The aim is a band gap of 1.087 eV for GaAs (zinc blende), within 0.050 eV, and the setting to vary is the thickness of a film with (110) faces. Each run is an HSE06@PBE calculation in GPAW. The geometries used here come from an earlier relaxation with PBE, which is a different method. The runs I have available cover 4.1, 10.2, 16.3 and 22.4 Å and nothing in between.

I begin at 10.2 Å, which gives 1.406 eV.

The value is too high. With only one run I cannot yet tell in which direction to move, so I make a second run at 22.4 Å, which gives 1.119 eV. This is near enough to 1.087 eV, and the search is finished.